For SiC (zinc blende), the question is which shear strain between [001] and [110] brings the minimum direct gap to 4.879 eV, within 0.010 eV. This is answered by calculations with r2SCAN in the unnamed plane-wave code. Runs are limited to 0, +1.2, +2.4 and +3.6 %, and no intermediate settings are available.

Starting at +1.2 %, we obtain 4.966 eV. The value exceeds the target. Since one run alone does not indicate the direction, we try +2.4 % next and obtain 4.876 eV. The result is within the tolerance of the target value, so no further runs are needed.